My question here is which of 9 films with (11-20) faces that contain phosphorus reaches an ionisation energy of 5.53 eV, with a tolerance of 0.02 eV. I answered it by calculating candidates one after another with HSE06 in VASP. The crystal structures used here had previously been relaxed with LDA. For each candidate I already have the band gap from previous calculations, which the following table lists.

```
candidate         crystal structure                    film  band gap (eV)
Al3GaAsP3(11-20)                R3m                   9.7 Å           1.56
AlInAsP(11-20)                  R3m                   4.1 Å           2.55
Ga4SbAsP2(11-20)                  –  8 Å, As at the surface           1.59
AlGaPN(11-20)                  P3m1                   8.6 Å           2.08
GaInAsP(11-20)                  R3m                   4.0 Å           2.40
In3AsP2(11-20)                 P3m1                   8.3 Å           1.89
Ga3SbP2(11-20)                 P3m1                   4.0 Å           2.32
Al2PN(11-20)                   P3m1                   3.4 Å           3.61
AlB3As2P2(11-20)                R3m                   8.5 Å           1.11
```

Earlier results for films with (11-20) faces that contain phosphorus show that those with a larger band gap mostly have a higher ionisation energy. I use this to guide the choice of the next candidate. A first calculation, for Al3GaAsP3(11-20), gives 5.96 eV. This is too high, so I turned to a crystal with a smaller band gap: AlB3As2P2(11-20), whose band gap is 1.11 eV. It gives 5.55 eV. With this, I have found the crystal sought. The search took two runs.